**Pressure and the lattice parameter c of CuH4C5SN3 (P2_1)**

This section asks one question. What pressure gives CuH4C5SN3 (P2_1) a lattice parameter c of 7.8608 Å, within 0.0200 Å? Runs with PBE+D3 in SIESTA 5.4.2 settle it. Only the settings 0, 2, 4 and 6 GPa are available for runs.

A first run at 0 GPa gives 8.2070 Å. The current result is too high. Because pressure usually shortens the lattice parameters, the search turned to 4 GPa, which gave 7.8657 Å. This is close enough to the target of 7.8608 Å. The search stops here.